This search determines the strain along [001] under uniaxial stress that brings the band gap of SiO2 (I4_1/amd) to 6.10 eV (tolerance 0.01 eV). Each run is an LDA calculation in FLEUR. The geometries come from a prior relaxation with PBEsol. Runs are available only at -2, -1, 0, +1 and +2 %.

The search starts at 0 %, where the value is 6.04 eV. The result is below the target. To learn the direction, a run at +1 % follows, which gives 5.98 eV. A straight line through the last two runs reaches the target at about −1.0 %. The nearest available setting, −1 %, gives 6.10 eV. This meets the target of 6.10 eV within the allowed deviation. No further runs are needed.